# Minimum direct gap among crystals of space group Cmcm

This section looks for a minimum direct gap of 4.88 eV, to within 0.09 eV, among 9 crystals of space group Cmcm. The minimum direct gap of each candidate is computed separately with HSE06@PBE in GPAW. Structural relaxation was done separately, with PBE, before these calculations.

The known mean atomic mass of the candidates is as follows.

```
candidate   mean atomic mass (u)
Y3NbO7                      42.9
CsYCdSe3                    95.2
SrLi2Nb2O7                  33.3
LiTaO3                      47.2
La3NbO7                     56.5
KAu2Br3                    112.1
KAuO2                       67.0
LiMgF3                      17.6
NaTaO3                      50.4
```

For crystals of space group Cmcm, earlier results indicate that the minimum direct gap is mostly smaller where the mean atomic mass is higher. The choice of candidates follows this. We start with CsYCdSe3, which gives 2.95 eV. This is too low, so a crystal with a lower mean atomic mass is next: KAuO2, with a mean atomic mass of 67.0 u. It gives 3.65 eV. Below the target, the search moves to a lower mean atomic mass and takes LiTaO3 (47.2 u). This gives 5.61 eV. A straight line through the last two results puts the target at a mean atomic mass of about 54.6 u. Of the remaining candidates, La3NbO7 comes nearest (56.5 u) and gives 4.84 eV. The crystal matches the target value 4.88 eV within the tolerance, which ends the search.